# Adjusting the share of Si replaced by Ge to reach a set density in SiC (zinc blende)

The aim was to find the share of Si replaced by Ge for which SiC (zinc blende) has a density of 5.86 g/cm³, to a tolerance of 0.10 g/cm³. Calculations were carried out with PET-OMAD-S in UPET 0.3.1. Runs are available at 0, 25, 50, 75 and 100 % and at no other settings.

At 25 %, the initial run gave a value of 3.97 g/cm³. The result lies below the target. To establish the trend, a second point was calculated at 50 %, giving 4.67 g/cm³. A straight line through the last two points reaches the target at about 93 %. The nearest available setting is 100 %, which gave 5.91 g/cm³. The result is within the tolerance, and no further runs were needed. In total the search took three runs.